Which of 15 aluminium vacancies has a defect formation energy of 3.22 eV, to within 0.40 eV? The defect formation energy is calculated with PBE in VASP, one candidate at a time.

For each candidate the outward shift of the neighbours has been calculated before, and the values are listed in the table.

```
candidate     crystal structure                                                            defect  mean outward shift of neighbours (Å)
La2AlCo2As                 P4mm                                      Al vacancy, cell of 23 atoms                                   0.1
AlIn3SbP3                  Amm2                                      Al vacancy, cell of 31 atoms                                  -0.3
Al5Cu2AgIr2                  Cm  Al vacancy (next to 2 Ag, 2 Al, 3 Cu and 3 Ir), cell of 29 atoms                                   0.0
Al10CuPt4                I4/mmm                        Al vacancy (site 1 of 3), cell of 29 atoms                                   0.0
Al2GaInN4                P222_1                        Al vacancy (site 2 of 2), cell of 31 atoms                                   0.2
Al6PN5                       Cm                        Al vacancy (site 1 of 6), cell of 35 atoms                                   0.0
TiTa2NbAl12                Pmmm                        Al vacancy (site 1 of 6), cell of 31 atoms                                   0.0
GaAlN2                     P3m1                                      Al vacancy, cell of 35 atoms                                   0.2
Al2Rh                    P4/mmm                                      Al vacancy, cell of 23 atoms                                   0.0
Ti4Al11Ni                  P4mm                        Al vacancy (site 7 of 7), cell of 31 atoms                                   0.0
Al2Ga2Sb2AsP                 Pm              Al vacancy (next to 1 As and 3 Sb), cell of 31 atoms                                  -0.4
Al2GaP3                      Cm                        Al vacancy (site 4 of 4), cell of 23 atoms                                   0.3
Al5Ni2                 P6_3/mmc              Al vacancy (next to 8 Al and 3 Ni), cell of 27 atoms                                   0.0
AlInCdO4                    R3m                                      Al vacancy, cell of 27 atoms                                   0.2
Al3InO6                      R3                        Al vacancy (site 1 of 3), cell of 39 atoms                                   0.2
```

For aluminium vacancies, earlier results indicate that the defect formation energy is mostly higher where the outward shift of the neighbours is larger. We let this steer the search.

We begin with the Al vacancy in Al3InO6, and its defect formation energy is found to be 11.20 eV. Since the value is too high, we choose the Al vacancy in AlIn3SbP3, with a smaller outward shift of the neighbours of -0.3 Å, and obtain 3.22 eV. With this result we have found the crystal sought, and the search ends.